We look for the biaxial strain in the (0001) plane that brings the minimum direct gap of CdSe (wurtzite) to 0.487 eV (tolerance 0.005 eV), calculating with PBEsol in Quantum ESPRESSO. The calculations can be run at -3, -2, -1 and 0 % and at no other settings.

Starting at 0 %, the result is 0.502 eV. −2 % is tried next and gives 0.454 eV. It was the only direction left, because the first run used an extreme setting and its value was too high. A linear estimate from the last two points puts the target near −0.6 %. We run at −1 %, the closest setting, and get 0.484 eV. With this result inside the tolerance, the search is complete.